# Finding the pressure that sets the lattice parameter a of Al2GaSbAs2 (I-4m2)

Worked exercise: using r2SCAN+D3(BJ) in GPAW 26.7.0, determine the pressure for which the lattice parameter a of Al2GaSbAs2 (I-4m2) equals 4.075 Å to within 0.005 Å. We are restricted to the settings 0, 2, 4 and 6 GPa, since runs are possible at these and at no others.

We begin at 0 GPa and obtain 4.115 Å.

Our value is too high at this stage. Since pressure usually shortens the lattice parameters, the next setting to try is 2 GPa, and it gives 4.078 Å. We are within the tolerance, so the search is complete.